**Screening crystals of the ReO3 type for a target density**

We search 13 crystals of the ReO3 type for one with a density of 8.55 g/cm³, give or take 0.40 g/cm³, running PBE in VASP for one candidate at a time. Known beforehand for all candidates, the mean atomic mass is:

| candidate | mean atomic mass (u) |
|---|---|
| SnTe3 | 125.4 |
| Nb3W | 115.6 |
| Al3N | 23.7 |
| Cu3C | 50.7 |
| HfSi3 | 65.7 |
| TiC3 | 21.0 |
| W3B | 140.6 |
| Ir3P | 151.9 |
| Hf3Cu | 149.8 |
| In3As | 104.8 |
| GaAs3 | 73.6 |
| BiTe3 | 147.9 |
| Ti3H | 36.2 |

Earlier results for crystals of the ReO3 type show that those with a higher mean atomic mass mostly have a higher density. This guides the choice of candidates.

1. TiC3 goes first, with a density of 2.10 g/cm³.
2. Below target, so a higher mean atomic mass is next: Nb3W (115.6 u) gives 6.45 g/cm³.
3. Since the value is too low, we try BiTe3, which has a higher mean atomic mass (147.9 u). Result: 4.45 g/cm³.
4. The result for BiTe3 moves away from the target, against the rule of thumb. So the mean atomic mass is not all that counts, and we continue. Since the value is too low, we try Ir3P, which has a higher mean atomic mass (151.9 u). Result: 12.05 g/cm³.
5. Above target, so a lower mean atomic mass is next: Hf3Cu (149.8 u) gives 8.42 g/cm³.

The result meets the target of 8.55 g/cm³, so this crystal is the answer.